### Screening crystals of space group P-31m by density of states near the Fermi level

Question: which of the 10 crystals of space group P-31m reaches a density of states near the Fermi level of 0.379 states/eV per atom, within 0.040 states/eV per atom? It is answered by calculating one candidate at a time with PBEsol in FLEUR. The crystal structures were relaxed beforehand with another method, r2SCAN.

Each candidate's mean atomic mass is listed here:

```
candidate  mean atomic mass (u)
Ta2C                     124.64
SrBi2S6                   77.55
Y6O                       78.49
SrBi2Se6                 108.82
SrPd2O6                   44.05
Mo2C                      67.97
MgW2O6                    54.22
Sc6O                      40.82
SrPt2O6                   63.75
Nb2C                      65.94
```

Earlier results for crystals of space group P-31m show that those with a higher mean atomic mass mostly have a lower density of states near the Fermi level. This guides the choice of the next candidate.

1. The first candidate is Y6O, with a density of states near the Fermi level of 1.470 states/eV per atom.
2. To bring the value down, Ta2C is taken next, since its mean atomic mass is higher (124.64 u). The result is 0.364 states/eV per atom.

Since this result meets the target within the tolerance, this crystal is the answer.